Calculations with revPBE+D3(BJ), performed in the unnamed plane-wave code, are used to determine the biaxial strain in the (001) plane at which SnO2 (I4_1/amd) attains a band gap of 1.46 eV, within 0.01 eV. The setting can take only the values -1.2, 0, +1.2 and +2.4 %, and no others are available for calculation.

The search begins at 0 %, where the result is 1.52 eV. The result exceeds the target, but one run does not indicate the direction of change. A second run at -1.2 % gives 1.59 eV. The straight line through the two most recent points crosses the target at about +1.0 %. A run at +1.2 %, the nearest available setting, gives 1.46 eV. This result lies within the tolerance, and the search ended.

The following table gives all runs in order of execution.

```
strain (%)  band gap (eV)
0                    1.52
-1.2                 1.59
1.2                  1.46
```